Among 10 crystals of four elements, a crystal with a band gap of 1.707 eV, within 0.080 eV, was sought. The band gap was calculated for one candidate at a time with SCAN in GPAW 26.7.0. The calculations used crystal structures that had been relaxed with PBEsol.

Each candidate is listed below with its mean atomic mass, which was available before the search.

```
candidate    structure  mean atomic mass (u)
MgTi2GeO6           R3                  28.9
GeBi2Te2S2       I-4m2                 115.7
AlAgSeS     I2_12_12_1                  61.5
Al2BSbAs2         Imm2                  56.1
GaInAsN           P3m1                  68.4
HfNbWN3           Imm2                  82.9
InBSbAs           Pmm2                  80.6
GaInCu2O4        P-3m1                  47.0
Sc2GaInO6           R3                  37.0
AlGaCu2O4        P-31m                  36.0
```

The choice of candidates relied on earlier results for crystals of four elements, in which the band gap is mostly smaller where the mean atomic mass is higher. The calculation for GeBi2Te2S2, taken first, yields 0.000 eV. To raise the result, a candidate with a lower mean atomic mass was selected: HfNbWN3, with 82.9 u. It gives 0.000 eV. This is below the target, so a crystal with a lower mean atomic mass was chosen next: GaInCu2O4, whose mean atomic mass is 47.0 u. It gives 0.711 eV. The value lies below the target. AlGaCu2O4, whose mean atomic mass is lower at 36.0 u, was calculated next and gives 1.748 eV. The target is met by AlGaCu2O4, which gives 1.748 eV. The search took four runs.